The aim here is to find the share of Se replaced by Te at which the volume per atom of MgCdSeS (Pmm2) reaches 26.42 Å³, to within 0.20 Å³. This was done with calculations using PBEsol in the unnamed plane-wave code. Only a fixed set of settings was available for the calculations, namely 0, 25, 50, 75 and 100 %, so the answer has to be one of these.

I started at 50 %, which gives 26.76 Å³. This is too high, and one run does not show which way to go, so a second run was made at 25 %. It gives 26.01 Å³. No setting gave a result within the tolerance. The target of 26.42 Å³ lies between the results for 25 % and 50 %, which are neighbouring settings, but neither is close enough. The nearer of the two is 50 %, with 26.76 Å³, and a straight line between the two results reaches the target at about 39 %.